The goal is a mean nearest-neighbour distance of 1.839 Å for WSnO5 (I4mm), within 0.001 Å. We look for the pressure that gives it. The runs use PBEsol in GPAW. There are runs at 0, 2, 4 and 8 GPa. Those are the only settings we can use.

Start with 0 GPa. The value comes out at 1.853 Å.

Right now we are too high. From physics, pressure usually brings the atoms closer together. So the next run should use 2 GPa. That run gives 1.846 Å.

The last two runs define a straight line. That line reaches the target around 4.0 GPa. So we go to 4 GPa, which gives 1.839 Å.

This meets the target 1.839 Å within the tolerance. No more runs are needed.